Finding the pressure that gives Ga2GeBi2Te7 (P3m1) the wanted density

Task: find the pressure at which the density of Ga2GeBi2Te7 (P3m1) reaches 7.498 g/cm³, within 0.040 g/cm³. We answer this with rev-vdW-DF2 calculations in Quantum ESPRESSO. Only the settings 0, 1.5, 3 and 6 GPa can be used for the runs.

We start at 0 GPa. The result is 7.039 g/cm³.

The current value is too low. Because pressure raises the density, the next setting is 3 GPa. This run gives 7.524 g/cm³.

We are close enough to 7.498 g/cm³ now, so we stop. In total we made two runs.